Which of the crystals that contain fluorine has the wanted band gap

We are looking for a crystal among 12 crystals that contain fluorine whose band gap is 8.65 eV, give or take 0.30 eV. Each candidate is calculated separately with r2SCANh in VASP. The geometries come from an earlier relaxation with PBEsol. For every candidate, the mean atomic mass is known beforehand and listed here.

| candidate | structure | mean atomic mass (u) |
|---|---|---|
| NiF2 | rutile | 32.23 |
| NaAsF6 | Fm-3m | 26.49 |
| MnF2 | rutile | 30.98 |
| KAlAgF5 | Pmmm | 33.62 |
| Au4AsF | P-43m | 146.97 |
| LiVF3 | R-3 | 22.98 |
| CaF2 | fluorite | 26.02 |
| MgF2 | rutile | 20.77 |
| LiTaF3 | R-3 | 48.98 |
| NaHF2 | R-3m | 15.50 |
| Au4PF | P-43m | 139.64 |
| AgHF2 | R-3m | 36.72 |

Within crystals that contain fluorine, earlier results link the two properties. Crystals with a higher mean atomic mass mostly have a smaller band gap, and we pick the next candidate with this in mind.

First we calculate Au4AsF and get 1.12 eV. The value is below the target, so we go to a lower mean atomic mass. AgHF2, with 36.72 u, gives 2.92 eV. We are below the target. The next crystal, NaHF2, has a lower mean atomic mass (15.50 u) and gives 8.78 eV. This is the one we were looking for, found after three runs.